The question is which strain along the line at right angles to a shortest lattice vector under uniaxial stress gives ReWS4 (single layer) a work function of 4.533 eV, to within 0.009 eV, and it is answered by LDA calculations in VASP. Here the available settings are -2, -1, 0, +1 and +2 %, and results exist for no others.

The first run, at +1 %, gives 4.630 eV.

This is too high, and with a single run it is not clear which way to go, so a second run is made at 0 %. It gives 4.581 eV.

A straight line through the last two runs reaches the target at about −1.0 %. The nearest available setting is −1 %, which gives 4.539 eV.

The result agrees with 4.533 eV to within the tolerance, and no further runs are needed.